**Which value of the share of Se replaced by S gives CdSe (zinc blende) the wanted mean nearest-neighbour distance**

We sought the share of Se replaced by S at which the mean nearest-neighbour distance of CdSe (zinc blende) reaches 2.55 Å, within 0.01 Å. The mean nearest-neighbour distance was calculated with PBE+D4 in CP2K. Only 0, 25, 50, 75 and 100 % are available as settings for the runs.

Starting at 50 %, we obtain 2.59 Å. This is too high. To find the direction, we made a second run at 25 %, which gives 2.60 Å. The value moved away from the target. The next run, at 100 % on the other side, gives 2.55 Å. The target was 2.55 Å, and this result is within the tolerance. The search ended after three runs.